For K4HgCS (R3m), we search for the biaxial strain in the (0001) plane that gives an in-plane stress of -0.630 GPa within 0.100 GPa, calculating each setting with PBEsol in VASP 6.6.1. Keep in mind that calculations are available only at -2, -1, +1 and +2 %, so the answer has to be one of these settings.

A first run at +2 % gives 0.771 GPa.

So far the result is too high. Recall that more stretching needs more tensile stress. Following that, we try -1 % next and obtain -0.437 GPa.

Since the last step helped but did not reach the target, we push on to -2 % and get -0.914 GPa.

Neither -2 % nor -1 % gives a result within the tolerance, although the target of -0.630 GPa lies between them and they are adjacent settings. The closest result is the one for -1 %, namely -0.437 GPa. A straight-line estimate between the two places the target at about -1.4 %.